This section seeks the strain along [100] under uniaxial stress that brings the transverse strain of Sr4Ti3O10 (I4/mmm) to -0.280 %, within 0.050 %. The calculations are done with rigid-ion Morse in LAMMPS. Within this work, runs are possible at -1.6, -0.8, +0.8 and +1.6 % and at no other settings.

A first run is made at -1.6 % and gives 0.514 %.

It is known that a crystal that is stretched in one direction usually shrinks across it. With the present value too high, the next run therefore uses +0.8 %, which yields -0.251 %.

This is within the tolerance, so the search ends here.